This search looks for a band gap of 2.55 eV, within 0.20 eV, among 17 crystals of space group C2, calculating one candidate at a time with r2SCAN in VASP. Before these calculations, all structures had been relaxed with PBEsol.

Known mean atomic masses of the candidates:

```
candidate	mean atomic mass (u)
Ti2GaSeS2	51
Si2SnO6	30
SiSnSe4	77
YAlSi2O7	26
YScSi2O7	27
Al2Ga2CdHgTe8	109
NaLiTa2Ge2O10	44
LaYAg2W4O16	60
Si5Ge2C3	32
TaGaAs	109
TiSi3O8	22
MgGePb2N4	71
Zr2Hf2TaNbN6	75
Sc2Al2GaInN6	34
TiSi2O6	22
TaInAs	124
Zn6Te5Se	92
```

For crystals of space group C2, earlier results show mean atomic mass and band gap mostly moving in opposite directions. A higher mean atomic mass therefore points to a smaller band gap.

The first candidate is Ti2GaSeS2, with a band gap of 0.00 eV. A lower mean atomic mass should raise the result, so TiSi3O8 (22 u) follows and gives 4.90 eV. A straight line through the last two results puts the target at a mean atomic mass of about 36 u. Of the remaining candidates, Sc2Al2GaInN6 comes nearest, at 34 u, and gives 2.46 eV. This crystal fits the target, and no further candidates are needed.